My question here is simple: what biaxial strain in the (100) plane brings the mean nearest-neighbour distance of TaNbO5 (Pmm2) to 1.8813 Å, give or take 0.0008 Å? To find out, I ran PBE calculations in VASP. The settings available to me were limited to -2, -1, 0, +1 and +2 %.

At +2 %, the result is 1.8798 Å. Because I had started at an extreme setting and fallen short, there was only one direction left to go. I moved to 0 % and obtained 1.8880 Å. The target lies between the results at 0 % and +2 %, so I tried +1 %, which lies between them. It gives 1.8837 Å. The search finishes without a match. The target of 1.8813 Å falls between the results for the neighbouring settings +1 % and +2 %, yet both miss it by more than the tolerance. I would pick +2 %, at 1.8798 Å, as the closest, and a straight line between the two results crosses the target at roughly +1.6 %.